# A search among crystals of four elements for a given refractive index

The task is to identify, among 11 crystals of four elements, one with a refractive index of 2.034 within 0.010. Calculations with PBE in VASP 6.6.1 are carried out for one candidate at a time.

The minimum direct gap of each candidate is known from earlier calculations and is listed below.

| candidate | minimum direct gap (eV) |
|---|---|
| MgSc2SiO6 (P-6m2) | 2.12 |
| Cs2AgAsCl6 (Fm-3m) | 2.32 |
| Al3Ga2InN6 (P31m) | 2.02 |
| CaTi2PbO6 (Pmm2) | 2.92 |
| Sc2AlInN4 (Cm) | 1.60 |
| ScAl2GaN4 (Cm) | 3.15 |
| HfSiGe2O8 (P2) | 2.77 |
| Li2NbAsO6 (R3) | 2.87 |
| HfGeN2O (Cc) | 3.34 |
| Zn2Be2SeS3 (P3m1) | 2.06 |
| LaY2ScO6 (R3) | 4.40 |

For crystals of four elements, a larger minimum direct gap has mostly been accompanied by a lower refractive index in earlier results. This relation is used to direct the search.

The first candidate is CaTi2PbO6, whose refractive index comes out as 2.303. The last result is too high, so a crystal with a larger minimum direct gap was taken next: HfGeN2O, with a minimum direct gap of 3.34 eV. It gave 2.030. The result matches the target of 2.034, so this is the crystal that was looked for.